# How the biaxial strain in the (0001) plane changes the band gap of KBiTe2 (R-3m)

We want the band gap of KBiTe2 (R-3m) to equal 1.04 eV, within 0.01 eV. The setting we vary is the biaxial strain in the (0001) plane. Each run is a PBE calculation in FLEUR MaX-R8.1. Only the following settings can be chosen for a run: -0.8, 0, +0.8 and +1.6 %.

Our starting point is 0 %. There the calculation gives 1.07 eV. The result is above the target. We do not yet know the direction to move. We try +1.6 % and get 0.97 eV. From the last two runs, a linear estimate gives about +0.48 %. The nearest available setting is +0.8 %. It yields 1.02 eV. Between 0 % and +0.8 % there are no more settings to try. The target of 1.04 eV sits between their two results. Both results fall outside the tolerance. We report +0.8 % as the closest, with 1.02 eV. A straight line through both results meets the target near +0.48 %.